Calculations with PBEsol in VASP were run to find the thickness of a film with (0001) faces that brought the band gap of Ga2Se3 (P6_122) to 0.96 eV within 0.03 eV. Only the settings 6.4, 9.6, 12.8 and 16 Å were available for runs.

At 9.6 Å, the initial run yielded 1.17 eV.

The first value was above the target. A probe at 16 Å was made next and yielded 0.94 eV.

This satisfied the target value, 0.96 eV, within the tolerance. The search was stopped after two runs.